Target effective electron mass 0.308 mₑ, tolerance 0.050 mₑ, among 16 crystals of space group I-4. Calculations one candidate at a time, r2SCAN in VASP. Earlier calculations give the following minimum direct gap for the candidates.

| candidate | minimum direct gap (eV) |
|---|---|
| Li2ZnSnS4 | 2.73 |
| ZnSnPbSe4 | 1.44 |
| Na2AlBSe4 | 3.35 |
| WPb2TeO8 | 3.04 |
| Al2CuAuSe4 | 1.06 |
| Li2HgI4 | 2.47 |
| GeCO4 | 5.91 |
| TiAlAgTe4 | 1.22 |
| Zr2HfTiO8 | 3.97 |
| Ga2HgS4 | 2.05 |
| HfSi5N8 | 4.04 |
| MgAg2SiTe4 | 1.30 |
| Zn4SiGeO8 | 3.04 |
| AgSiBO4 | 3.44 |
| Al4SbAs2P | 1.45 |
| Zn4HgTe5 | 1.26 |

For crystals of space group I-4, minimum direct gap and effective electron mass have mostly risen together in earlier results: a larger minimum direct gap, a larger effective electron mass. Candidates are picked accordingly. For MgAg2SiTe4, calculated first, the result is 0.150 mₑ. Being below the target, this result points to a crystal with a larger minimum direct gap. Al4SbAs2P, whose minimum direct gap is 1.45 eV, gives 0.287 mₑ. That matches the target within tolerance. The search ends with this crystal.